Which of 16 crystals of two elements has a shear modulus of 95.54 GPa, within 3.00 GPa? To find out, I calculated the shear modulus of the candidates one at a time with PET-MAD-S 1.6 in UPET. The table below lists the mean nearest-neighbour distance of each candidate, as known from earlier calculations.

| candidate | structure | mean nearest-neighbour distance (Å) |
|---|---|---|
| LuS | NiAs type | 2.72 |
| MgSe | rock salt | 2.74 |
| Si7C | P-43m | 2.12 |
| Ge3N4 | P31c | 1.83 |
| Nb3W2 | Fmmm | 2.76 |
| NaCd3 | Cu3Au type | 3.18 |
| CdPt3 | Cu3Au type | 2.83 |
| HfO2 | I4_1/amd | 2.06 |
| LaBi | rock salt | 3.33 |
| V4C3 | Cmmm | 2.01 |
| NbW3 | Cmmm | 2.74 |
| ReGe2 | I4/mmm | 2.68 |
| Si7Pb3 | R3m | 2.48 |
| LaSn3 | Cu3Au type | 3.37 |
| ZnPt | P4/mmm | 2.66 |
| ZnAl7 | R-3m | 2.79 |

Among crystals of two elements, a larger mean nearest-neighbour distance has mostly gone together with a lower shear modulus in earlier results, and this guided the search.

For LuS, the first candidate, the result was 59.74 GPa. The result being too low, the next candidate was Si7C, which has a smaller mean nearest-neighbour distance (2.12 Å). It gave 66.85 GPa. That is too low, so I took a crystal with a smaller mean nearest-neighbour distance next: Ge3N4, with a mean nearest-neighbour distance of 1.83 Å. It gave 97.40 GPa. The search can stop here, as this crystal matches the target value, 95.54 GPa.